# Screening films with (001) faces for a chosen ionisation energy

The task is to find which of 12 films with (001) faces has an ionisation energy of 7.8 eV, within 0.2 eV. The ionisation energy is calculated for one candidate at a time, with PBEsol in VASP. The following table gives the mean nearest-neighbour distance of each candidate. The values come from earlier calculations.

| candidate | crystal structure | film | mean nearest-neighbour distance (Å) |
|---|---|---|---|
| MgTi2O5(001) | Cmcm | 5.0 Å | 1.81 |
| RbHgSe(001) | – | 7 Å, Rb at the surface | 2.94 |
| Al2Ga2GeO8(001) | C2/m | 7.6 Å | 1.82 |
| TaAgS3(001) | Pnma | 6.1 Å | 2.35 |
| TiGeO4(001) | P-42_1m | 5.9 Å | 1.79 |
| CaI2(001) | Pnnm | 9.1 Å | 3.00 |
| LuNbO4(001) | P2/c | 10.4 Å | 1.93 |
| ZrSnO4(001) | I4_1/amd | 3.4 Å | 1.82 |
| ZrTiO4(001) | P2/c | 12.7 Å | 1.94 |
| Zr3S2O4(001) | – | 8 Å, S at the surface | 2.14 |
| LuN(001) | rock salt | 9.4 Å | 2.27 |
| RbCl(001) | rock salt | 16.4 Å | 3.25 |

Within films with (001) faces, the ionisation energy is mostly lower where the mean nearest-neighbour distance is larger. This rule from earlier results directs the search.

Al2Ga2GeO8(001) is calculated first. It gives 6.8 eV. This result is too low. A crystal with a smaller mean nearest-neighbour distance is therefore next. This is TiGeO4(001), with a mean nearest-neighbour distance of 1.79 Å. It gives 7.9 eV. This is within the tolerance. This crystal is the one sought.